Among 10 crystals of space group R-3, a crystal with a bulk modulus of 98.5 GPa within 3.0 GPa is sought. The bulk modulus is calculated for one candidate at a time, with MACE-MPA-0 in MACE.

Listed below is the formation energy of every candidate, as known from earlier calculations.

```json
[
  {"candidate": "La2AlRuO6", "formation energy (eV/atom)": -2.83},
  {"candidate": "MgZrO3", "formation energy (eV/atom)": -3.21},
  {"candidate": "La2TiSnO6", "formation energy (eV/atom)": -2.95},
  {"candidate": "Ba2LaRuO6", "formation energy (eV/atom)": -2.52},
  {"candidate": "MgHfO3", "formation energy (eV/atom)": -3.33},
  {"candidate": "La2SnPbO6", "formation energy (eV/atom)": -2.53},
  {"candidate": "InTlB2O6", "formation energy (eV/atom)": -1.96},
  {"candidate": "ZnSnCl6", "formation energy (eV/atom)": -1.02},
  {"candidate": "MgTiO3", "formation energy (eV/atom)": -3.12},
  {"candidate": "ZnHgC2O6", "formation energy (eV/atom)": -1.34}
]
```

The choice is guided by earlier results for crystals of space group R-3, in which a higher formation energy mostly came with a lower bulk modulus.

The search starts with MgZrO3, which gives 139.5 GPa.

A higher formation energy is sought because the last value is too high. The candidate Ba2LaRuO6 (-2.52 eV/atom) is taken and gives 121.7 GPa.

With the result too high, InTlB2O6 is calculated next, as its formation energy of -1.96 eV/atom is higher. The value obtained is 132.3 GPa.

Contrary to the rule of thumb, the value for InTlB2O6 lies further from the target. The formation energy is therefore not the only factor, and the search goes on. As the last value lies above the target, ZnHgC2O6, with a higher formation energy of -1.34 eV/atom, follows. It yields 100.1 GPa.

The crystal sought is thereby found, and no further candidates are examined.